Using r2SCAN in the unnamed code, we look for the pressure that brings the c-axis product of resistivity and mean free path of YGa2 (P6/mmm) to 18.233 ×10⁻¹⁶ Ω m², with a tolerance of 0.040 ×10⁻¹⁶ Ω m². The available settings are limited to 0, 1, 2 and 4 GPa.

Starting at 0 GPa, the result is 18.653 ×10⁻¹⁶ Ω m².

The value from the first run, made at one end of the range of settings, is too high. The remaining candidates all lie on one side of it. Taking 2 GPa next, we get 18.226 ×10⁻¹⁶ Ω m². The result is close enough to the target, so we are done after two runs.